This search varies the strain along [11-20] under uniaxial stress for Mo2TeS3 (P3m1) until its uniaxial stress comes within 0.200 GPa of -1.666 GPa. Each run uses rVV10 in the unnamed plane-wave code. Runs are possible only at -1, -0.5, +0.5 and +1 %.

A run at +0.5 % opens the search with 0.813 GPa. The value so far is too high. Since more stretching needs more tensile stress, the next run uses -0.5 %. It gives -0.852 GPa. By a straight line through the two latest runs, the target falls at about -0.99 %. The closest setting, -1 %, yields -1.740 GPa. That is within the tolerance. The search ends after three runs.

The table below lists all runs in the order in which they were made.

| strain (%) | uniaxial stress (GPa) |
|---|---|
| 0.5 | 0.813 |
| -0.5 | -0.852 |
| -1 | -1.740 |